We want to find the biaxial strain in the (001) plane at which GeSe (rock salt) has a density of 5.4 g/cm³, give or take 0.1 g/cm³. To get there we run MS2 calculations in GPAW. The list of possible settings is short: -1.5, 0, +1.5 and +3 %. Nothing outside that list can be run.

Starting at 0 %, we get 5.8 g/cm³. Here the physics tells us where to go: stretching a crystal usually lowers its density. Our value is too high, so we step to +3 % and get 5.5 g/cm³. This is close enough to 5.4 g/cm³, and we can stop after two runs.